### Locating a wanted effective electron mass among crystals of three elements

I ask which of 11 crystals of three elements has an effective electron mass of 0.509 mₑ, within 0.020 mₑ, and calculate the effective electron mass for one candidate at a time with PBE+D3(BJ) in SIESTA. I list the minimum direct gap of each candidate as found in earlier calculations.

<table>
<tr><th>candidate</th><th>structure</th><th>minimum direct gap (eV)</th></tr>
<tr><td>Ca2ZnF6</td><td>Immm</td><td>5.42</td></tr>
<tr><td>Si3PbC4</td><td>Pmm2</td><td>1.10</td></tr>
<tr><td>Ca2MgF6</td><td>Immm</td><td>6.77</td></tr>
<tr><td>Al2AsP</td><td>R3m</td><td>2.27</td></tr>
<tr><td>Ag2CO3</td><td>P6_3/mmc</td><td>0.91</td></tr>
<tr><td>BaLi4N2</td><td>I4_1/amd</td><td>1.12</td></tr>
<tr><td>AlIn7P8</td><td>P-42m</td><td>0.98</td></tr>
<tr><td>CsAgO</td><td>I4/mmm</td><td>1.48</td></tr>
<tr><td>NaPF4</td><td>Cmcm</td><td>3.70</td></tr>
<tr><td>CuAg2Br3</td><td>P-3m1</td><td>0.44</td></tr>
<tr><td>RbAgO</td><td>I4/mmm</td><td>1.44</td></tr>
</table>

Among crystals of three elements, a larger minimum direct gap has mostly gone with a larger effective electron mass in earlier results. I let this guide which candidate to try.

A first calculation, for AlIn7P8, gives an effective electron mass of 0.078 mₑ. Too low. I therefore pick NaPF4, whose minimum direct gap is larger at 3.70 eV, and obtain 1.481 mₑ. The linear estimate through the last two points is a minimum direct gap of 1.82 eV. The nearest candidate still open is CsAgO, with 1.48 eV. The result is 0.495 mₑ. So this is the crystal the search was meant to find.